# Matching a wanted c-axis lattice thermal conductivity at 300 K within crystals of space group I-4m2

Search over 14 crystals of space group I-4m2 for a c-axis lattice thermal conductivity at 300 K of 13.02 W/(m K), within 2.00 W/(m K). One PET-OMAD-S calculation per candidate, run in UPET.

The table lists the Debye temperature of each candidate, taken from earlier calculations.

\begin{tabular}{lr}
\hline
candidate & elastic Debye temperature (K) \\
\hline
Mg2CdS3 & 278 \\
KLiZnTe2 & 172 \\
Mg2Zn2CdTe5 & 188 \\
KLiCdTe2 & 139 \\
Al2InAsP2 & 357 \\
Al2InP3 & 393 \\
Zn2HgTe2Se & 192 \\
AlGa2Sb3 & 249 \\
Al2InSb3 & 241 \\
ScAl2N3 & 678 \\
Al3As2N & 444 \\
Al2InAs3 & 299 \\
AlIn2As3 & 260 \\
Al2InN3 & 600 \\
\hline
\end{tabular}

The choice of candidates follows a trend seen earlier for crystals of space group I-4m2. Those with a higher Debye temperature mostly have a higher c-axis lattice thermal conductivity at 300 K.

Starting with Al2InSb3: 9.66 W/(m K).

Too low, so a crystal with a higher Debye temperature is next: Mg2CdS3 (Debye temperature 278 K). It gives 5.93 W/(m K).

The rule of thumb fails for Mg2CdS3: its result moved away from the target. So Debye temperature is not the only factor. The search goes on. To bring the value up, Al2InAsP2 is chosen for its higher Debye temperature (357 K). Result: 16.20 W/(m K).

A linear estimate puts the target at a Debye temperature of about 333 K. Al2InAs3 comes nearest with 299 K and yields 11.95 W/(m K).

That is within the tolerance around the target of 13.02 W/(m K), so this crystal is the answer. The search took four runs.